Finding the pressure for a target mean nearest-neighbour distance in GaCuSeO (P3m1)

Calculations with PBEsol in VASP are used to find a suitable pressure for GaCuSeO (P3m1). The target is a mean nearest-neighbour distance of 1.983 Å. The tolerance is 0.002 Å. The available settings are limited to 0, 2.5, 5, 7.5 and 10 GPa.

The first run is at 0 GPa. It gives 2.029 Å.

The value so far is too high. Since pressure usually brings the atoms closer together, the next setting is taken from the side this points to. That setting is 5 GPa. It gives 2.003 Å.

A linear estimate from the last two runs puts the target near 8.8 GPa. The closest setting that can be used is 10 GPa. It gives 1.982 Å.

This value lies within the tolerance. The search is complete after three runs.